Crystals of the CdI2 type: search by maximum zone-centre phonon frequency without LO shift

Target: a maximum zone-centre phonon frequency without LO shift of 673.47 cm⁻¹ ± 10.00 cm⁻¹, among 13 crystals of the CdI2 type. Each maximum zone-centre phonon frequency without LO shift is calculated individually with r2SCAN+D3(BJ) in VASP.

Previous calculations provide the volume per atom of every candidate, as listed below.

| candidate | volume per atom (Å³) |
|---|---|
| ZrS2 | 22.697 |
| NiSe2 | 17.812 |
| GeO2 | 10.839 |
| SiTe2 | 27.765 |
| SiS2 | 18.049 |
| SiSe2 | 21.475 |
| SnO2 | 13.282 |
| TiSe2 | 21.765 |
| NiO2 | 9.709 |
| SnSe2 | 26.287 |
| TiTe2 | 26.982 |
| TaO2 | 12.468 |
| HfO2 | 13.689 |

For crystals of the CdI2 type, earlier results link a larger volume per atom to a lower maximum zone-centre phonon frequency without LO shift in most cases. This trend guides which candidate is tried next.

1. The first candidate is NiSe2, with a maximum zone-centre phonon frequency without LO shift of 274.60 cm⁻¹.
2. The value falls short. NiO2, with a smaller volume per atom of 9.709 Å³, is tried next and gives 679.31 cm⁻¹.

This is the crystal the search was looking for.